Among 14 crystals of space group P3m1, one with an elastic constant C13 of 24.71 GPa, within 6.00 GPa, is wanted. Calculations with PBEsol in the unnamed code treat one candidate at a time. Previous calculations supply the mean nearest-neighbour distance for all candidates. They are listed below.

| candidate | mean nearest-neighbour distance (Å) |
|---|---|
| Al2Ga4As3P3 | 2.3900 |
| AlNiRh | 2.4642 |
| Ge3C | 2.1203 |
| VMo2SiC4 | 1.9550 |
| Al3CuPt | 2.4773 |
| Al6Sb3As2P | 2.5089 |
| Mg3Hg3Te4Se2 | 2.7163 |
| GaIn2Sb3 | 2.7339 |
| In2AuPd2 | 2.6688 |
| TaVN | 2.0494 |
| HfTa2SiC4 | 2.0055 |
| HfNbSi | 2.5572 |
| B3SbAsP | 2.0331 |
| TaNbC | 2.1776 |

Among crystals of space group P3m1, a larger mean nearest-neighbour distance has in earlier results mostly gone together with a lower elastic constant C13. The search draws on this tendency. The first candidate is VMo2SiC4. Its elastic constant C13 comes out as 165.35 GPa. The value lies above the target. A larger mean nearest-neighbour distance is called for, and Mg3Hg3Te4Se2, at 2.7163 Å, gives 27.72 GPa. This lies within the tolerance. This crystal is the one that was sought.